### Selecting among crystals that contain germanium by band gap

Which of the 8 crystals that contain germanium has a band gap of 2.67 eV? A result within 0.08 eV is accepted, and the band gap is obtained for each candidate separately from PBEsol0 calculations in VASP 6.6.1. The crystal structures had been relaxed with r2SCAN before these calculations were made.

Below, each candidate is listed together with its known mean atomic mass.

```
candidate      structure  mean atomic mass (u)
ZrGeSn2Se4S4          C2                    70
MgCu2GeSe4         I-42m                    67
GeNi2O4           spinel                    36
GeC                 P3m1                    42
SiGeSn2Se4S4          C2                    65
MgGeSbAs      I2_12_12_1                    73
Ge3TeSe2            C2/c                    84
Cu4Hg2GeSnS8        Amm2                    69
```

Among crystals that contain germanium, a higher mean atomic mass has mostly been found to go with a smaller band gap. The choice of candidates is guided accordingly. The first candidate is Ge3TeSe2, and its band gap is found to be 0.96 eV. Since the result falls short of the target, the next candidate should have a lower mean atomic mass. SiGeSn2Se4S4 is chosen (65 u), and 3.42 eV is obtained. From a linear estimate based on the last two results, the target should be met at a mean atomic mass near 71 u. The closest candidate left is ZrGeSn2Se4S4, with 70 u, for which 2.98 eV is obtained. A straight line through the last two results puts the target at a mean atomic mass of about 74 u. Of the remaining candidates, MgGeSbAs comes nearest (73 u), and it gives 1.46 eV. On the basis of the results obtained and the rule used to guide the search, the required crystal is expected to have a mean atomic mass between 70 u and 73 u. None of the candidates not yet calculated falls within this interval. The closest value found is that of ZrGeSn2Se4S4, 2.98 eV, and the search is therefore ended after four runs.